Using CP2K with PBEsol, we search for the biaxial strain in the (001) plane at which the band gap of Ta2O5 (C2/c) equals 3.04 eV, allowing 0.01 eV. We used structures previously relaxed at the r2SCAN level. Runs can be performed at -1.2, 0, +1.2 and +2.4 %, but not at any intermediate setting.

A first run at 0 % gives 3.18 eV. Too high so far. To see which way to move, we add a run at -1.2 %, giving 3.24 eV.

Fitting a straight line to the last two runs gives about +2.8 %. Running at +2.4 %, the nearest setting, yields 3.04 eV. This matches the target of 3.04 eV within the tolerance, so the search ends.